# A search over crystals that contain magnesium for a chosen value of minimum direct gap

We have 12 crystals that contain magnesium and want one with a minimum direct gap of 1.5 eV, allowing 0.1 eV. Calculations with PBEsol in Elk 10.4.9 are made for one candidate at a time. Before these calculations, the structures were relaxed with a different method, PBE. The table below lists the mean atomic mass of each candidate, which is already known.

```
candidate    structure  mean atomic mass (u)
MgHgSe2           P3m1                  95.7
MgO          rock salt                  20.2
Mg3ZnO4           Cmmm                  25.3
MgSe          wurtzite                  51.6
MgGeSeS            R3m                  52.0
KMgSb           P4/nmm                  61.7
MgF2            rutile                  20.8
Mg3CdTe4         P-43m                  87.0
MgZnO2          P4/mmm                  30.4
Mg3CdSe4         P-43m                  62.7
Mg3ZnO4         P4/mmm                  25.3
MgSe       zinc blende                  51.6
```

Among crystals that contain magnesium, a higher mean atomic mass has mostly gone together with a smaller minimum direct gap in earlier results, and this guides our choice.

First we calculate MgZnO2 and find 2.5 eV.

The value lies above the target. Moving to a higher mean atomic mass, we calculate MgSe (zinc blende), whose mean atomic mass is 51.6 u, and get 2.4 eV.

Since we are above the target, we choose a crystal with a higher mean atomic mass. Mg3CdSe4, at 62.7 u, gives 1.8 eV.

Too high, then, and so the next candidate should have a higher mean atomic mass. We take Mg3CdTe4 (87.0 u) and find 1.7 eV.

The result is above the target. We therefore try MgHgSe2, with a higher mean atomic mass of 95.7 u, and obtain 0.2 eV.

The search stops here without finding the crystal. The rule we followed, together with what we have computed, points to a mean atomic mass between 87.0 u and 95.7 u, but no candidate left to try has a value there. Of the crystals examined, Mg3CdTe4 came nearest, with 1.7 eV.